### Which pressure gives Cs2TiBr3Cl3 (R3m) the lattice parameter a we want?

For Cs2TiBr3Cl3 (R3m), the aim is a lattice parameter a of 7.0948 Å, within 0.0300 Å. The question is what pressure gets there, and PET-OMAD-S calculations in UPET 0.3.1 answer it. The calculations can only be run at a fixed set of settings: 0, 1.5, 3 and 4.5 GPa.

To begin with, a calculation at 0 GPa yields 7.3880 Å.
The result so far is too high, and physics points the way: pressure usually shortens the lattice parameters. Moving accordingly to 3 GPa gives 7.0158 Å.
The runs at 0 GPa and 3 GPa enclose the target, so the search moves to 1.5 GPa, between them, where the value is 7.1565 Å.
The search ends without a match. The settings 1.5 GPa and 3 GPa are neighbours, and the target of 7.0948 Å lies between their results, yet neither comes within the tolerance. The closer of the two is 1.5 GPa, with 7.1565 Å, and a straight line between the two results reaches the target at about 2.2 GPa.